The task is to find the biaxial strain in the (0001) plane at which Co2Ni2WSi7 (R3m) has a density of 6.43 g/cm³, within 0.01 g/cm³, using PBEsol in VASP. Calculations are available only at -1, -0.5, 0, +0.5 and +1 %.

The first result, at 0 %, is 6.50 g/cm³. +0.5 % comes next and gives 6.46 g/cm³. It was chosen because the value so far is too high and stretching a crystal usually lowers its density.

The last two runs, joined by a straight line, point to about +0.88 %. At +1 %, the nearest available setting, the value is 6.43 g/cm³. The result is within the tolerance, and no further run is needed.